Runs in the unnamed code with r2SCAN are used to find the uniaxial strain along x at which the energy above the undeformed crystal of Ti (hcp) comes to 2.4 meV/atom, to within 0.4 meV/atom. Runs are possible only at -3, -2.5, -2, -1.5, -1 and -0.5 %.

Starting at -0.5 %, the value comes out at 0.2 meV/atom. -1.5 % is tried next because the value so far is too low and the energy rises as the crystal is deformed further. The result is 2.2 meV/atom. That meets the target of 2.4 meV/atom within the tolerance, so no further runs are needed.